This section looks for the biaxial strain in the (0001) plane that brings the mean nearest-neighbour distance of TaNb3V2N6 (P3m1) to 2.1824 Å within 0.0010 Å. Each run is a PBE calculation in VASP 6.6.1. You can pick from -0.75, 0, +0.75 and +1.5 %, and no other settings are possible for the runs.

The first run, at -0.75 %, gives 2.1685 Å.

It helps to remember that stretching a crystal usually moves its atoms apart. Our value is too low, so +0.75 % is the next setting on the right side, and it gives 2.1830 Å. With 2.1830 Å at +0.75 %, we are within tolerance, so the search ends here after two runs.